**Maximum zone-centre phonon frequency without LO shift as the selection criterion among crystals that contain magnesium**

Which of 11 crystals that contain magnesium has a maximum zone-centre phonon frequency without LO shift of 274 cm⁻¹, within 20 cm⁻¹? To answer this, MACE-MPA-0 calculations in MACE were run for one candidate at a time. Earlier calculations had already given the bulk modulus for every candidate. These values are shown in the table.

\begin{tabular}{lr}
\hline
candidate & bulk modulus (GPa) \\
\hline
SrLi8MgB4O12 (P2/m) & 75.91 \\
Mg3Hg2Se5 (I-4m2) & 41.17 \\
La2MgGeO6 (P4/mmm) & 166.99 \\
YMgGe (Cmcm) & 61.35 \\
Mg4Cu4AsP3 (P-43m) & 77.83 \\
Mg4TeSe2S (Pm) & 44.02 \\
K2MgO2 (Immm) & 33.38 \\
MgZn4O8 (F-43m) & 66.97 \\
LaMg2Al3 (P6/mmm) & 56.82 \\
Mg2ZnHgO4 (P4mm) & 116.63 \\
MgCu3O4 (P4/mmm) & 163.64 \\
\hline
\end{tabular}

Earlier data on crystals that contain magnesium linked a higher bulk modulus with a higher maximum zone-centre phonon frequency without LO shift in most cases. This relation, limited to crystals that contain magnesium, directed the search.

The search began with La2MgGeO6, which gave 705 cm⁻¹. Since the value exceeded the target, Mg2ZnHgO4 was chosen for its lower bulk modulus of 116.63 GPa. Its result was 524 cm⁻¹. A straight line through the last two results put the target at a bulk modulus of about 47.07 GPa. Of the remaining candidates, Mg4TeSe2S came nearest (44.02 GPa) and gave 295 cm⁻¹. A linear estimate from the last two results placed the target near a bulk modulus of 37.36 GPa. The closest candidate left was Mg3Hg2Se5, at 41.17 GPa, which gave 290 cm⁻¹. This crystal met the target, so the search stopped here.